Locating the pressure at which MoP (WC type) attains a target volume per atom

The aim is to find the pressure at which the volume per atom of MoP (WC type) reaches 14.20 Å³, within 0.02 Å³. This is determined by a series of PBE calculations in ABINIT. Calculations are available only at the following settings: 0, 2, 4, 6 and 8 GPa.

The search begins at 0 GPa, where the result is 14.57 Å³. So far the value is too high. It is known that pressure lowers the volume per atom. The search therefore moves to 4 GPa, and the result is 14.31 Å³. A straight line through the last two results reaches the target at about 5.7 GPa. The nearest available setting, 6 GPa, gives 14.19 Å³. This value satisfies the tolerance, and the search therefore ends.